**Which pressure gives CoNi2S4 (spinel) the wanted mean nearest-neighbour distance**

Runs with PBEsol in VASP 6.6.1 determine at which pressure the mean nearest-neighbour distance of CoNi2S4 (spinel) equals 2.1099 Å, within 0.0030 Å. Our setup supports runs at 0, 4, 8 and 12 GPa only.

At 0 GPa, the first calculation yields 2.1446 Å. The value so far is too high. Since pressure usually brings the atoms closer together, the search moves to 4 GPa, which gives 2.1251 Å. A straight line through the last two runs reaches the target at about 7.1 GPa. The nearest available setting is 8 GPa, which gives 2.1079 Å. With the result inside the tolerance around the target of 2.1099 Å, the search finishes after three runs.

The following table collects every run from this report in the order of execution.

```
pressure (GPa)  mean nearest-neighbour distance (Å)
0                                            2.1446
4                                            2.1251
8                                            2.1079
```